We next determine the share of Hf replaced by Zr that gives HfSnSe4 (single layer) a mean nearest-neighbour distance of 2.7241 Å, within 0.0008 Å, through a series of PBE calculations in SIESTA 5.4.2. Runs are available at 0, 33.3, 66.7 and 100 % and at no other settings.

Beginning at 33.3 %, we find 2.7191 Å.

This is too low. We needed a second point to see which direction helps and chose 100 %, which gives 2.7326 Å.

A straight line through the last two runs reaches the target at about 58 %. The nearest available setting is 66.7 %, which gives 2.7237 Å.

The result falls within the tolerance, so this setting is the one we keep.